# Tuning the mean nearest-neighbour distance of CoAg (WC type) by strain along [11-20] under uniaxial stress

We look for the strain along [11-20] under uniaxial stress at which the mean nearest-neighbour distance of CoAg (WC type) reaches 2.6814 Å, within 0.0040 Å, using PBE in VASP. We can run at -3, -2, -1 and 0 % only.

We start at -2 % and obtain 2.6553 Å. It is known that stretching a crystal usually moves its atoms apart. As the current value is too low, the search moves to -1 % and obtains 2.6824 Å. Since this falls within the tolerance, no further run is needed. Exactly 2.6814 Å should lie near -1.04 %, by interpolation between the runs.